To find which of 14 crystals that contain tin comes within 0.600 Å³ of a volume per atom of 9.844 Å³, I ran r2SCAN in VASP for one candidate at a time.

Below is the mean atomic mass of each candidate, which is already known.

\begin{tabular}{lrr}
\hline
candidate & structure & mean atomic mass (u) \\
\hline
SiGe4Sn & P2\_1 & 73 \\
CuAgHgSnSe4 & Aem2 & 101 \\
SnPbSe2 & Pmm2 & 121 \\
MgSn2S3 & Immm & 60 \\
Li2InSn & Heusler & 62 \\
Si2SnCO8 & Imm2 & 26 \\
CoSnPb & Ima2 & 128 \\
V4W4Si3Sn & P-43m & 95 \\
SnPb3Se4 & Pm-3m & 132 \\
HfSnSe4 & Cmmm & 102 \\
SnPb2Te2S & P-3m1 & 137 \\
ZrHfSn2O6 & Pmm2 & 60 \\
ReSnTe2S2 & Imm2 & 104 \\
CuSnO2 & I4mm & 54 \\
\hline
\end{tabular}

For crystals that contain tin, earlier results show a larger volume per atom mostly in those with a higher mean atomic mass. The search follows this. First candidate: ReSnTe2S2, giving 27.984 Å³. Since the value is too high, the next choice is Si2SnCO8, whose mean atomic mass is lower at 26 u. The result is 9.930 Å³. This is the crystal I was looking for, so the search ends here.